Task: find the pressure that brings the lattice parameter a of LiI (rock salt) to 5.7558 Å. The result may deviate by 0.0070 Å. We compute with PBEsol in VASP 6.6.1. We can run the calculation at 0, 0.5, 1 and 2 GPa, and at no other setting.

The first run is at 0 GPa. It gives 5.9025 Å. The value so far is too high. We know that pressure usually shortens the lattice parameters. The next setting is therefore 0.5 GPa. It gives 5.8617 Å. The linear estimate from the last two runs is about 1.80 GPa. We run the nearest setting, 2 GPa. The result is 5.7576 Å. This is within the tolerance. The search ends.